For TaVO5 (Pm), which pressure brings the effective hole mass to 1.869 mₑ, within 0.006 mₑ? We calculate it with PBEsol, using the unnamed plane-wave code. Only 0, 1.5, 3 and 4.5 GPa are possible settings for a run here.

Starting from 0 GPa, we obtain 2.040 mₑ. The first run used an end of the available range and gave a value above the target. Only settings on one side remain, so 3 GPa is run next. It gives 1.881 mₑ. We moved toward the target but not far enough. The next run, at 4.5 GPa, gives 1.851 mₑ. 3 GPa and 4.5 GPa are neighbouring settings, and the target of 1.869 mₑ lies between their results. Neither result is within the tolerance, though. The closer one is 3 GPa, at 1.881 mₑ. A straight line between the two results reaches 1.869 mₑ at about 3.6 GPa.